**Picking from films that contain molybdenum the crystal closest to a target surface energy**

Target: a surface energy of 1.78 J/m², give or take 0.05 J/m². Candidates: 15 films that contain molybdenum. Method: PBE in VASP, one crystal per run. For every candidate, the mean nearest-neighbour distance is available from earlier calculations. They are listed below.

```
candidate      crystal structure    film  mean nearest-neighbour distance (Å)
FeMo2(001)                  Fmmm  19.3 Å                               2.5901
TiMo5(101)                P4/mmm   9.0 Å                               2.6229
MoSiC2(11-20)                R3m   4.7 Å                               1.8811
CrMoSiGe(001)               P2_1   9.7 Å                               2.4460
TiMoCS(11-20)              P-6m2   8.0 Å                               2.1536
WMo3N2(100)                 Imm2   8.4 Å                               2.0801
W2MoSi6(100)                C2/m   3.9 Å                               2.5186
RuMo(11-20)                 R-3m   5.5 Å                               2.5953
NbMo2(0001)            CdI2 type   8.4 Å                               2.6153
TiMoSi4(110)                F222   8.2 Å                               2.4897
TiMo3N2(100)                Imm2   6.4 Å                               2.0570
NbMoCN(11-20)               P3m1   8.8 Å                               2.1060
NbWMo(100)                  Fmm2   4.8 Å                               2.5556
HfMoCN(11-20)               P3m1   4.5 Å                               2.0835
Al5Mo(10-10)              P6_322   8.5 Å                               2.6767
```

In earlier results for films that contain molybdenum, mean nearest-neighbour distance and surface energy mostly rise together: a larger mean nearest-neighbour distance, a higher surface energy. That tells us where to look.

1. We start with NbMoCN(11-20), which gives 2.33 J/m².
2. The result is above the target, so we move to a smaller mean nearest-neighbour distance. MoSiC2(11-20) has 1.8811 Å and gives 1.80 J/m².

That matches the target of 1.78 J/m², so this crystal is the one, found after two runs.